## Finding the biaxial strain in the (001) plane that gives CsGaS2 (C2/c) the wanted strain normal to the plane

The question is at which biaxial strain in the (001) plane the strain normal to the plane of CsGaS2 (C2/c) comes to 0.710 %, within 0.100 %. It is settled by PBE calculations run in VASP 6.6.1. Calculations are available at -2.4, -1.2, +1.2 and +2.4 % and at no other settings.

The first run, at +2.4 %, gives -1.239 %. Current result too low, and a crystal that is stretched in a plane usually gets thinner across it, so the search moves to -1.2 %. Result: 0.671 %. Target reached within the tolerance after two runs, so no further runs are needed.